Our task is to find the biaxial strain in the (0001) plane for which the band gap of WTe2 (P6_3/mmc) comes to 0.54 eV, allowing a deviation of 0.01 eV. The calculations are done with rev-vdW-DF2 in Quantum ESPRESSO 7.5. Only a fixed set of settings is available for the runs, namely -4.5, -3, -1.5 and 0 %.

At 0 %, the starting point, the calculation yields 0.75 eV. With the starting setting at one extreme and its result too high, the remaining options all lay in one direction. Following that direction, -3 % was run next and gave 0.61 eV. From a linear estimate based on the last two runs, about -4.5 % should reach the target. The closest setting available is -4.5 %, giving 0.54 eV. The value is within the tolerance, which completes the search after three runs.